Mean nearest-neighbour distance of Sc3AlGa2N6 (Cm) as a function of pressure

The pressure at which the mean nearest-neighbour distance of Sc3AlGa2N6 (Cm) reaches 1.937 Å, within 0.002 Å, is sought by calculations with r2SCAN in the unnamed plane-wave code. No settings other than 0, 4, 8, 12 and 16 GPa can be used for runs.

A first run is made at 0 GPa and gives 1.971 Å. The value obtained so far is too high. Since pressure usually brings the atoms closer together, 4 GPa was run next, and 1.958 Å was obtained.

A straight-line estimate through the last two points gives about 10.5 GPa. The nearest available setting is 12 GPa, and it yields 1.936 Å. This lies within the tolerance of the target, and the search is stopped here.

The table below lists every run described above, in the order performed.

| pressure (GPa) | mean nearest-neighbour distance (Å) |
|---|---|
| 0 | 1.971 |
| 4 | 1.958 |
| 12 | 1.936 |